Calculations with SevenNet-0 in SevenNet were performed for one candidate at a time, to identify which of 11 crystals of three elements has a density of 6.540 g/cm³ within 0.200 g/cm³. The following table lists the known mean atomic mass of each candidate.

```
candidate,structure,mean atomic mass (u)
HfPdSn,half-Heusler,134.5
VMo2N3,P-6m2,47.5
LaCe2O3,P-3m1,77.9
GaInN2,P6_3mc,53.1
CoPd3Si8,Pm-3m,50.2
Ni2AgAu,Pmm2,105.6
Ag3HBr2,P-3m1,80.7
MnGaCo2,Heusler,60.6
WMoO6,P2_1/m,47.0
Si3GeO8,Cmmm,23.7
ScNiBi,half-Heusler,104.2
```

Within crystals of three elements, earlier results link a higher mean atomic mass to a higher density in most cases. The candidates were chosen on this basis. First, HfPdSn was calculated. The result is 9.477 g/cm³. Since the value exceeds the target, Ag3HBr2 was taken next because of its lower mean atomic mass of 80.7 u. The result is 6.660 g/cm³. This crystal is the one sought, and the search ends after two runs.